Finding a crystal with a given Fermi velocity among crystals of the CdI2 type

The question is which of 13 crystals of the CdI2 type has a Fermi velocity of 6.5 ×10⁵ m/s, within 0.4 ×10⁵ m/s. It is answered by calculating the Fermi velocity of the candidates one by one, with r2SCAN in VASP. Before the search is started, the known values of volume per atom for the candidates are listed, taken from earlier calculations.

| candidate | volume per atom (Å³) |
|---|---|
| Al2Cd | 18.14 |
| Co2Ag | 13.08 |
| NbRe2 | 15.86 |
| Al2In | 19.46 |
| Sc2C | 18.11 |
| Al2Ga | 16.24 |
| Co2Ni | 10.62 |
| NaGe2 | 23.28 |
| Nb2C | 14.11 |
| NiRu2 | 12.77 |
| PdTe2 | 25.08 |
| Fe2Ni | 11.50 |
| Nb2N | 13.67 |

From earlier results it is known that, for crystals of the CdI2 type, the Fermi velocity is mostly higher when the volume per atom is larger. This rule, which is limited to crystals of the CdI2 type, is followed here.

The first candidate is Nb2C, for which a Fermi velocity of 3.5 ×10⁵ m/s is obtained. A larger volume per atom should bring the value up, so Sc2C is chosen, with 18.11 Å³. Its result is 2.2 ×10⁵ m/s. The rule of thumb does not hold for Sc2C: its result has moved away from the target. Other factors besides volume per atom must play a part, and the search is continued. A larger volume per atom should bring the value up, so NaGe2 is chosen, with 23.28 Å³. Its result is 5.1 ×10⁵ m/s. This result is too low, so a crystal with a larger volume per atom is chosen next: PdTe2, whose volume per atom is 25.08 Å³. It gives 6.5 ×10⁵ m/s. With this crystal the target is reached, so no further candidates need to be calculated.